The question is which of 11 crystals of space group Imm2 reaches a minimum direct gap of 0.97 eV, within 0.05 eV. Candidates are calculated one after another using AM05 in SIESTA.

Volume per atom of each candidate, from earlier calculations:

| candidate | volume per atom (Å³) |
|---|---|
| AlIn2As3 | 26.7 |
| Mg2Zn3O5 | 12.0 |
| AlIn2SbP2 | 26.9 |
| AlIn2Sb3 | 33.1 |
| AlIn2P3 | 23.9 |
| Zn3Cd2O5 | 13.4 |
| Sc2GeTe3Se | 26.8 |
| ZnCd4Se3S2 | 26.0 |
| Cd3SeS2 | 25.8 |
| Zn3Sn2O5 | 15.3 |
| Li2GeSe3 | 24.1 |

Earlier results for crystals of space group Imm2 show that those with a larger volume per atom mostly have a smaller minimum direct gap. This guides the choice.

The first candidate is AlIn2Sb3. Its minimum direct gap comes out as 0.25 eV. That is below the target, so the next candidate should have a smaller volume per atom: Cd3SeS2, whose volume per atom is 25.8 Å³. It gives 1.00 eV. The search ends here, with this crystal as the answer.